Task: among 12 crystals that contain oxygen, find one with a bulk modulus of 195.70 GPa (tolerance 6.00 GPa). Method: MACE-MPA-0+D3(BJ), in MACE, one candidate per run. Formation energy of the candidates, from earlier calculations:

| candidate | structure | formation energy (eV/atom) |
|---|---|---|
| GaIn3Cd2O8 | R-3m | -1.700 |
| Mg4SiSnO8 | F-43m | -2.720 |
| Ba2TiPbO6 | Amm2 | -2.603 |
| H5SeC9ClO | P-1 | -0.174 |
| LaYAl2O6 | Imm2 | -3.559 |
| LaYTaNbO8 | C2 | -3.388 |
| ScNbSiGeO8 | I-4m2 | -2.746 |
| Si2GeO6 | C2 | -2.604 |
| Zr3HfO8 | Cm | -3.543 |
| Na4Zn2GeSnO8 | P-1 | -1.844 |
| Cd2Bi2BrClO4 | Pm | -1.389 |
| Sr6GeSnO2 | Pmma | -1.611 |

Earlier results for crystals that contain oxygen show that those with a higher formation energy mostly have a lower bulk modulus. This guides the choice among the candidates. Starting with Sr6GeSnO2, the bulk modulus comes out as 50.74 GPa. Too low, so a crystal with a lower formation energy is next: LaYAl2O6, with formation energy -3.559 eV/atom. It gives 193.40 GPa. The result matches the target 195.70 GPa, so this is the crystal looked for. The search stops after two runs.